This search asks which biaxial strain in the (0001) plane gives ZrHf2Ti2N5 (R3m) a mean nearest-neighbour distance of 2.1638 Å, to within 0.0010 Å. Each step is an LDA calculation in the unnamed plane-wave code. Only the settings -1.5, -0.75, 0, +0.75 and +1.5 % are available for calculation.

The search opens at 0 % with a result of 2.1702 Å.
The value so far is too high. Since stretching a crystal usually moves its atoms apart, the next run moves to -0.75 %, which gives 2.1633 Å.
That meets the target of 2.1638 Å within the tolerance, so no further runs are needed.